Task: find which of 15 crystals that contain hafnium has a volume per atom of 16.88 Å³, within 0.50 Å³. The volume per atom is calculated for one candidate at a time with PBE in VASP.

The table below gives the mean atomic mass of every candidate, known in advance.

```
candidate                   mean atomic mass (u)
Hf3Ge (P-6m2)                              152.0
Hf5S3 (P4/mmm)                             123.6
Hf4F3 (P-3m1)                              110.1
ZrHf2C3 (P-3m1)                             80.7
HfBiBr3 (cubic perovskite)                 125.4
NaHf2 (P6/mmm)                             126.7
Hf2AlN3 (P6_3mc)                            71.0
CaHfO (P4/mmm)                              78.2
Hf3RuGe (Pm-3m)                            141.8
HfBiH2 (P6/mmm)                             97.4
HfO2 (rutile)                               70.2
CaHf3 (Cu3Au type)                         143.9
Hf3Ru (Cu3Au type)                         159.1
CaHfH6 (Fm-3m)                              28.1
Hf2W2TeS (P-3m1)                           147.4
```

The choice of candidates follows a trend seen earlier for crystals that contain hafnium. Where the mean atomic mass is higher, the volume per atom is mostly larger as well. Run 1: Hf3Ge, 20.96 Å³. This is too high, so a crystal with a lower mean atomic mass is next: Hf5S3, with 123.6 u. It gives 18.03 Å³. The last two results, joined by a straight line, point to a mean atomic mass of roughly 112.5 u. Next: Hf4F3 (110.1 u), result 17.16 Å³. This is the crystal that was looked for, and the search ends.